This entry records a search among 12 crystals that contain silicon for one with a mean nearest-neighbour distance of 2.43 Å, within 0.04 Å. Candidates are calculated one after another with r2SCAN, using VASP 6.6.1. The table below gives the known mean atomic mass of every candidate.

```
candidate          mean atomic mass (u)
NaSr2SiBr (P4mm)                   61.2
Si11Ge (C222)                      31.8
HfTi2V2Si3 (Pmmm)                  57.5
CdSiP2 (P-4m2)                     50.6
Si7Sn3 (R3m)                       55.3
HfNiSi2 (P4/mmm)                   73.3
SiPbO4 (I4_1md)                    49.9
Si3GeSn2N8 (Pm)                    36.2
Si5Ge5C2 (P3m1)                    44.0
GeSiC2 (Pmm2)                      31.2
SiSb12O20 (I23)                    54.8
NbSi (NiAs type)                   60.5
```

For crystals that contain silicon, previous results suggest that the mean nearest-neighbour distance is mostly larger when the mean atomic mass is higher, and the candidates are chosen with this in mind.

The first candidate is CdSiP2, with a mean nearest-neighbour distance of 2.35 Å.

As the result is too low, the search moves to a higher mean atomic mass, choosing SiSb12O20 (54.8 u). This gives 1.94 Å.

Contrary to the rule of thumb, SiSb12O20 takes the value further from the target. Evidently the mean atomic mass is not the only factor. As the result is too low, the search moves to a higher mean atomic mass, choosing HfNiSi2 (73.3 u). This gives 2.69 Å.

The result exceeds the target, so a crystal with a lower mean atomic mass is needed. NbSi, with 60.5 u, gives 2.66 Å.

As the result is too high, the search moves to a lower mean atomic mass, choosing Si7Sn3 (55.3 u). This gives 2.45 Å.

The search is complete after five runs, as this is the crystal sought.